# Search for a target mean nearest-neighbour distance among crystals that contain hafnium

This section looks for a mean nearest-neighbour distance of 1.9169 Å, to within 0.0300 Å, among 13 crystals that contain hafnium. The mean nearest-neighbour distance of each candidate is computed separately with SevenNet-l3i5 in SevenNet 0.13.0.

The known mean atomic mass of the candidates is as follows.

| candidate | structure | mean atomic mass (u) |
|---|---|---|
| Hf2SnPbO6 | Amm2 | 77.89 |
| ZrHf3Se8 | I-42m | 104.87 |
| La2MgHfO6 | R-3 | 57.66 |
| Hf2Ti2VN5 | Imm2 | 57.37 |
| ScZr3HfAlN2 | P3m1 | 69.01 |
| Zr2HfTaMo2 | Imm2 | 122.30 |
| ZrHfTiNbO8 | P2 | 44.87 |
| ZrHfFe2Si2 | P-62m | 72.93 |
| Sr3HfNb2O9 | P-3m1 | 51.41 |
| ZrHf3Si8 | Cm | 70.95 |
| Zr3HfSe8 | P1 | 90.33 |
| HfSiGe2O8 | Pmmm | 39.99 |
| HfTiO4 | C2/m | 48.39 |

The choice is guided by earlier results for crystals that contain hafnium, in which a higher mean atomic mass mostly coincides with a larger mean nearest-neighbour distance.

Starting with ZrHf3Se8, the result is 2.6917 Å. This is too high, so a crystal with a lower mean atomic mass is next: HfTiO4, with a mean atomic mass of 48.39 u. It gives 1.9202 Å. With a result inside the tolerance, this is the crystal sought, found after two runs.